### Biaxial strain in the (001) plane needed for a chosen density in Sr2ZrTiO6 (I4/m)

This search finds the biaxial strain in the (001) plane for which the density of Sr2ZrTiO6 (I4/m) equals 5.162 g/cm³ within 0.008 g/cm³. Calculations: MACE-MPA-0, MACE 0.3.16. Calculations exist for -0.75, 0, +0.75 and +1.5 % and for no other settings.

Starting at 0 % yields 5.116 g/cm³.
So far the result is too low. We know that stretching a crystal usually lowers its density. This points to -0.75 %, which gives 5.167 g/cm³.
This is within the tolerance, so the search ends.
Exactly 5.162 g/cm³ would need about -0.676 %, by interpolation between runs.